Using revPBE in Quantum ESPRESSO, we calculate the density of states near the Fermi level of one candidate after another from 10 crystals that contain aluminium until one comes within 0.020 states/eV per atom of 0.608 states/eV per atom.

For each candidate, the mean nearest-neighbour distance is already known from previous calculations. These values are collected below.

| candidate | structure | mean nearest-neighbour distance (Å) |
|---|---|---|
| NbAl2 | P6/mmm | 2.673 |
| Zr3Al | Cu3Au type | 3.112 |
| La2AlPtPb2 | Imm2 | 2.937 |
| VAlB4 | Pmmm | 1.928 |
| TiAl | R-3m | 2.880 |
| Li2AlPd | F-43m | 2.665 |
| NbAl | R-3m | 2.902 |
| La2AlPtSi2 | Imm2 | 2.718 |
| AlCu | R-3m | 2.623 |
| AlPt3 | Cu3Au type | 2.779 |

Since earlier results for crystals that contain aluminium show the density of states near the Fermi level mostly to be higher when the mean nearest-neighbour distance is larger, the candidates are chosen with this in mind.

Starting with NbAl, we obtain a density of states near the Fermi level of 0.727 states/eV per atom. That is too high, so the next candidate is a crystal with a smaller mean nearest-neighbour distance: La2AlPtSi2, whose mean nearest-neighbour distance is 2.718 Å. It gives 0.632 states/eV per atom. From the last two results, a straight line suggests a mean nearest-neighbour distance of about 2.672 Å. The remaining candidate closest to this is NbAl2 (2.673 Å), giving 0.614 states/eV per atom. This crystal meets the requirement, and the search is complete.